For Mn (Fmmm), the pressure is sought at which the density of states near the Fermi level comes to 1.700 states/eV per atom, with a tolerance of 0.005 states/eV per atom. Each run is a PBEsol calculation in VASP. The crystal structures used in these calculations had previously been relaxed with PBE. Calculations are available only at 0, 5, 10, 15 and 20 GPa.

At 0 GPa, the starting point, the value is 1.681 states/eV per atom. A value that is too low at the extreme setting of the range leaves only one direction open. The search continued with 10 GPa and obtained 1.723 states/eV per atom.

A linear estimate from the last two runs places the target near 4.5 GPa. The closest setting that can be used is 5 GPa, and it yields 1.700 states/eV per atom. This satisfies the tolerance around the target 1.700 states/eV per atom, and the search concludes after three runs.